Which number of layers gives CdCl2 (R-3m) the wanted band gap

Target: a band gap of 3.672 eV ± 0.020 eV for CdCl2 (R-3m), by adjusting the number of layers. Calculations: PBE+D3(BJ), GPAW. Runs are restricted to 1, 2, 3 and 4 layers, and no other settings can be requested.

A first run at 4 layers yields 3.616 eV. Since the first run already sat at the end of the range and fell short of the target, only settings on one side are left. Next is 3 layers: 3.683 eV. This is within the tolerance, so the search ends.